## Target density of states near the Fermi level of WSi2 (I4/mmm): scan over thickness of a film with (001) faces

Calculations with PBE in Quantum ESPRESSO 7.5 were run for WSi2 (I4/mmm) to find the thickness of a film with (001) faces giving a density of states near the Fermi level of 1.04 states/eV per atom, within 0.03 states/eV per atom. Calculations were possible only at 3.9, 7.9, 11.8 and 15.7 Å, so the search was restricted to these settings.

At 15.7 Å, the first calculation gave 0.38 states/eV per atom.
The first result, obtained at the end of the available range, was too low. Only one direction was left to search, and 11.8 Å was tried next. It gave 0.53 states/eV per atom.
Since the last step had not gone far enough, the next run was at 7.9 Å. The result was 0.61 states/eV per atom.
The result improved but still missed the target, so the search moved further, to 3.9 Å, giving 1.06 states/eV per atom.
That result was close enough to 1.04 states/eV per atom, so the search stopped after four runs.

The table below lists all runs described above, in the order in which they were made.

| thickness (Å) | DOS within 0.2 eV of the Fermi level (states/eV per atom) |
|---|---|
| 15.7 | 0.38 |
| 11.8 | 0.53 |
| 7.9 | 0.61 |
| 3.9 | 1.06 |